# Strain along [111] under uniaxial stress needed for a given Fermi velocity in CoSi2 (fluorite)

We search for the strain along [111] under uniaxial stress that brings the Fermi velocity of CoSi2 (fluorite) to 7.394 ×10⁵ m/s. The tolerance is 0.006 ×10⁵ m/s. All runs use PBEsol in the unnamed code. We can run at -3, -2, -1 and 0 %. No other settings are possible.

We start at 0 %. The result is 7.513 ×10⁵ m/s. The first run at an extreme setting gave a value that was too high. This leaves settings on one side only. We therefore try -1 %. The result is 7.494 ×10⁵ m/s. That step helped, but not enough. We go on to -2 %. There the value is 7.455 ×10⁵ m/s. A straight line through the last two runs reaches the target at about -3.6 %. The nearest available setting is -3 %. It gives 7.396 ×10⁵ m/s. The result lies within the tolerance. No further runs are needed.

The following table collects every run, in order of execution.

```
strain (%),mean Fermi velocity (×10⁵ m/s)
0,7.513
-1,7.494
-2,7.455
-3,7.396
```